This search goes through 13 crystals that contain ruthenium until one reaches a formation energy of −0.1251 eV/atom within 0.0300 eV/atom. Calculations use PBEsol in Quantum ESPRESSO 7.5, one candidate at a time.

For each candidate, the mean nearest-neighbour distance is already known from previous calculations:

| candidate | structure | mean nearest-neighbour distance (Å) |
|---|---|---|
| PtRuSiGe | Pmc2_1 | 2.4301 |
| ZrRuP | P-62m | 2.5261 |
| Cr4FeRu3N2 | I4/mmm | 2.0309 |
| CoRuB2 | P2_1/m | 2.0182 |
| PdRu3 | Cu3Au type | 2.6796 |
| Ru2B3 | P6_3/mmc | 2.0428 |
| Ni2PdPtRu2Si3 | Amm2 | 2.3066 |
| RuMoP | P-62m | 2.4044 |
| Ru2O3 | R-3c | 2.0100 |
| Zn2Co2Ru2SiGe | P-4m2 | 2.4897 |
| TaRuBi | half-Heusler | 2.7013 |
| ZnRu2Ge | P4/mmm | 2.5649 |
| RuSO | Pmn2_1 | 1.8710 |

In earlier results for crystals that contain ruthenium, the formation energy is mostly higher where the mean nearest-neighbour distance is larger. The search relies on this within these crystals.

For Ru2O3, the first candidate, the calculated formation energy is −0.7985 eV/atom. The value falls short. Zn2Co2Ru2SiGe, with a larger mean nearest-neighbour distance of 2.4897 Å, is tried next and gives −0.2670 eV/atom. A straight line through the two latest results suggests a mean nearest-neighbour distance of about 2.6178 Å. The next run is for ZnRu2Ge, at 2.5649 Å, and gives −0.1215 eV/atom. With this result, the sought crystal is found and the search is complete.